Target: a lattice parameter c of 13.32 Å for Al3InO6 (R3), within 0.02 Å. Calculations with PBEsol in the unnamed plane-wave code search over share of Al replaced by Ga. The search is limited to runs at 0, 33.3, 66.7 and 100 %.

Starting at 33.3 % gives 13.42 Å. Too high so far. With a single run the direction is unknown, so 100 % is tried next: 13.69 Å.

On a straight line through the last two points, the target lies at about 9 %. A run at the nearest setting, 0 %, gives 13.32 Å. That is close enough to 13.32 Å, within tolerance, so no further run is made.